Which biaxial strain in its plane brings the electron affinity of WTe2 (single layer) to 4.2 eV? We accept anything within 0.1 eV. To find out, we run r2SCAN in GPAW 26.7.0. The catch is that runs exist for 0, +1, +2 and +3 % and for nothing in between.

The search begins at 0 %, which gives 3.7 eV. At the extreme setting used first, the computed value is too low. The remaining settings lie on a single side, and +2 % is taken next. It gives 4.0 eV.

The last two runs define a straight line. That line reaches the target around +3.3 %. So we go to +3 %, which gives 4.2 eV. This meets the target 4.2 eV within the tolerance. No more runs are needed.